Among 11 crystals that contain indium, the one with a minimum direct gap of 2.47 eV, within 0.10 eV, is sought. Candidates are calculated one after another with HSE06, using VASP. Structural relaxation preceded these calculations and was performed with PBE. The table below lists each candidate together with its mean atomic mass, which is already known.

```
candidate,structure,mean atomic mass (u)
ScInO3,Cm,41.55
ScAl2InN4,P-42m,33.72
GaInAs2,P-4m2,83.60
YScIn2N4,Pmm2,52.44
GaIn5As6,Cm,91.11
LaGaIn2O6,R3,53.43
Y4Sc2AlInN8,Pm,43.71
Sc3InN4,Pm-3m,38.21
LiInTe2,R3m,94.24
In2O3,R-3c,55.53
AlInO3,R3m,37.96
```

Among crystals that contain indium, earlier calculations indicate that those with a higher mean atomic mass generally have a smaller minimum direct gap, and the selection was made on this basis.

1. The search begins with LiInTe2, which gives 0.65 eV.
2. The value falls short of the target. The next candidate therefore has a lower mean atomic mass: In2O3, at 55.53 u, which gives 2.47 eV.

As the result lies within the tolerance, the search ended with this crystal.